The task is to set the strain along [001] under uniaxial stress so that the minimum direct gap of GeB12C2 (Cm) is 1.97 eV, give or take 0.04 eV. We use rev-vdW-DF2 calculations in VASP. Before these calculations, the structures had been relaxed with a different method, PBEsol. Only the following settings are possible for the runs: -2.4, -1.2, 0, +1.2 and +2.4 %.

At +1.2 %, the first run gives 2.14 eV. The result is too high. One run is not enough to show the direction. So we also run at 0 %, which gives 2.32 eV.

A straight line through the last two runs reaches the target at about +2.3 %. The nearest setting we can use is +2.4 %. It gives 1.98 eV. This result is within the tolerance. The search took three runs in total.